The search concerned Hf2N2O (C2/m): at which biaxial strain in the (001) plane would its strain normal to the plane be 0.79 %, within 0.10 %? It was carried out with PET-OMat-S+D3(BJ) in UPET. Calculations could be performed at -2, -1, +1 and +2 %, and at these settings alone.

The value obtained in the first run, at +2 %, was -1.35 %. Because a crystal that is stretched in a plane usually gets thinner across it, and the value up to this point was too low, +1 % was taken as the next setting. It yielded -0.68 %. The last two runs, joined by a straight line, pointed to about -1.2 %. The next run was therefore made at -1 %, the nearest setting available, and gave 0.74 %. This result met the target of 0.79 % within the tolerance, which ended the search after three runs.

All calculations mentioned in this section appear below, listed in the sequence in which they were run.

```
strain (%),normal strain (%)
2,-1.35
1,-0.68
-1,0.74
```